Here we have 13 crystals of four elements, and we want the one whose formation energy is -1.399 eV/atom, within 0.100 eV/atom. We'll compute formation energy candidate by candidate with PBEsol in CP2K.

Let's start from what we have: the mean nearest-neighbour distance of every candidate, known from earlier calculations.

| candidate | structure | mean nearest-neighbour distance (Å) |
|---|---|---|
| Sr2MgReS6 | Fm-3m | 2.5538 |
| Ge6Te3Se2S | C2/m | 2.8294 |
| Ba2CdHgO4 | Pmn2_1 | 2.3573 |
| Ca2ZnMoO6 | I4/m | 2.0286 |
| SiGeSn2O8 | Immm | 1.8771 |
| Zr2Hf2C3N | R3m | 2.2761 |
| ZrHfCN | Cm | 2.2801 |
| KYHg2Cl8 | Cm | 2.5473 |
| LaYAl2O6 | Imm2 | 1.9874 |
| Li2NbBiO6 | R-3 | 1.9707 |
| SrTi2PbO6 | Fm-3m | 2.1268 |
| BaHfAg2Sb4 | P4mm | 3.0003 |
| LaTaPb2O6 | R-3 | 2.1556 |

So to pick the next candidate, we lean on what earlier results show for crystals of four elements: those with a larger mean nearest-neighbour distance mostly have a higher formation energy.

1. Starting with Li2NbBiO6, the result is -1.895 eV/atom.
2. Too low. Next is LaTaPb2O6, whose mean nearest-neighbour distance is larger at 2.1556 Å, and it gives -2.325 eV/atom.
3. So LaTaPb2O6 took us further from the target, even though mean nearest-neighbour distance said otherwise. Mean nearest-neighbour distance is only a rough guide, and the search continues. Since the result is below the target, we pick KYHg2Cl8 with its larger mean nearest-neighbour distance of 2.5473 Å. That gives -1.356 eV/atom.

This crystal fits, and the search ends after three runs.